Here's the question. At what pressure does the mean nearest-neighbour distance of Na2S (antifluorite) reach 2.74 Å, within 0.01 Å? We answer it with PBE+D3(BJ) calculations in VASP. We can't pick any setting we like. We can run at 0, 1.5, 3 and 6 GPa, and only there.

We start at 0 GPa. That gives 2.78 Å. The last value was too high. We know pressure usually brings the atoms closer together. That tells us the side to search. 3 GPa is next, and it gives 2.71 Å. The straight line through the last two results reaches the target near 1.7 GPa. So next is 1.5 GPa, the closest we have. That gives 2.75 Å. This one is within the tolerance. So we are finished. It took three runs.